### Pressure needed for a chosen lattice parameter a in Al5Cu4Ag3 (Cmm2)

For Al5Cu4Ag3 (Cmm2), I need the pressure that brings the lattice parameter a to 4.71 Å, within 0.01 Å. The runs use PBEsol in VASP. The available settings are 0, 5, 10 and 20 GPa, and nothing in between.

The first run, at 0 GPa, gives 4.83 Å. Current result: too high. Because pressure usually shortens the lattice parameters, the next setting is 10 GPa. It gives 4.71 Å. This result is within the tolerance, so no further runs are needed.